The search covers 9 crystals that contain scandium, looking for a band gap of 1.6 eV with a tolerance of 0.2 eV. Each candidate is calculated separately with MS0 in VASP 6.6.1.

Known values of mean atomic mass for the candidates are as follows.

| candidate | mean atomic mass (u) |
|---|---|
| ScAuO2 (P6_3/mmc) | 68 |
| Sc2AgAsSe2 (I-4m2) | 72 |
| LiScO2 (P6_3/mmc) | 21 |
| CuScO2 (P6_3/mmc) | 35 |
| ScGaO3 (R-3c) | 33 |
| RbScO2 (P6_3/mmc) | 41 |
| Sc3ZnO (Pm-3m) | 43 |
| Sc3CuO (Pm-3m) | 43 |
| MgSc3O (Pm-3m) | 35 |

Earlier results for crystals that contain scandium show that those with a higher mean atomic mass mostly have a smaller band gap, and this guides the choice of candidates.

Calculation starts with Sc2AgAsSe2, whose band gap comes out at 1.3 eV. With the result below the target, the search moves to a lower mean atomic mass and takes Sc3ZnO (43 u), which gives 0.0 eV. The result for Sc3ZnO moved away from the target, against the rule of thumb, so the mean atomic mass is not all that matters. The search continues. Since the result falls short of the target, the next choice is ScGaO3, whose mean atomic mass of 33 u is lower. It yields 4.3 eV. The last two results, taken along a straight line, suggest a mean atomic mass of roughly 39 u. Among the candidates left, RbScO2 with 41 u is the closest match and gives 1.6 eV. This crystal meets the target of 1.6 eV, so the search ends after four runs.